We look for the pressure that gives Ca3BiN (Pm-3m) a volume per atom of 22.149 Å³, within 0.040 Å³. Each run is an AM05 calculation in ABINIT. Pick the setting from this list: 0, 0.5, 1 and 2 GPa. Other values cannot be run.

We start at 0 GPa. The result is 22.893 Å³. With 0.5 GPa we get 22.697 Å³. We chose this setting because the last value was too high and pressure lowers the volume per atom.

From the last two runs, a straight line points to about 1.90 GPa. We use 2 GPa, the nearest available setting. The result is 22.156 Å³. This is within the tolerance, so the search ends.

For reference, the table below lists the runs in the order in which they were carried out.

```
pressure (GPa),volume per atom (Å³)
0,22.893
0.5,22.697
2,22.156
```